The question is what strain along [11-20] under uniaxial stress brings the band gap of ScInN2 (R3m) to 1.683 eV, give or take 0.005 eV. It is settled by r2SCAN calculations in VASP 6.6.1. The structures used here were relaxed in advance at the PBEsol level. The choice is restricted to 0, +0.75, +1.5 and +2.25 %.

The search begins at +1.5 %, which gives 1.611 eV. The value is below the target. With only one run the direction is unclear, so +2.25 % is tried next, giving 1.576 eV. On a linear estimate the target lies at about −0.04 %. The nearest setting that can be used is 0 %. It gives 1.682 eV. This lies close enough to the target of 1.683 eV, and the search stops after three runs.